### Finding the thickness of a film with (110) faces at which AlN (zinc blende) reaches a given minimum direct gap

Problem: find the thickness of a film with (110) faces for which the minimum direct gap of AlN (zinc blende) equals 3.45 eV within a tolerance of 0.04 eV. Calculations use r2SCAN in GPAW 26.7.0. Consider only 4.6, 6.2, 7.7 and 9.3 Å, since runs at any other setting are not possible here.

A first calculation at 7.7 Å gives 3.33 eV. The result falls short of the target. With only one run the direction is unknown, so we calculate at 9.3 Å as well and obtain 3.45 eV. Since this agrees with the target 3.45 eV within the tolerance, the search stops here.